The thickness of a film with (11-20) faces that gives GaP (wurtzite) a chosen ionisation energy

This entry records a search for the thickness of a film with (11-20) faces at which GaP (wurtzite) attains an ionisation energy of 5.3 eV to within 0.1 eV, using optB88-vdW in SIESTA. Structural relaxation was done separately, with PBEsol, prior to the calculations reported here. For this question the available runs cover 3.8, 7.7, 11.5 and 15.3 Å only.

Starting at 7.7 Å, the calculation gives 5.6 eV. This is too high, and since a single run does not show which way to go, a second one is made at 15.3 Å, giving 5.3 eV. This meets the target: at 15.3 Å the value is 5.3 eV, found after two runs.